## Biaxial strain in the (11-20) plane as a control on the strain normal to the plane of Ba3SrTa2O9 (P-3m1)

Using SevenNet-l3i5 in SevenNet 0.13.0, we look for the biaxial strain in the (11-20) plane that brings the strain normal to the plane of Ba3SrTa2O9 (P-3m1) to 1.41 %, within 0.10 %. Runs are available at -2, -1, +1 and +2 % and at no other setting, so the answer must be one of these.

We start with -1 % and obtain 0.68 %. The value so far is too low. Since a crystal that is stretched in a plane usually gets thinner across it, we move to -2 %, which gives 1.42 %. With this value inside the tolerance, the search is complete after two runs.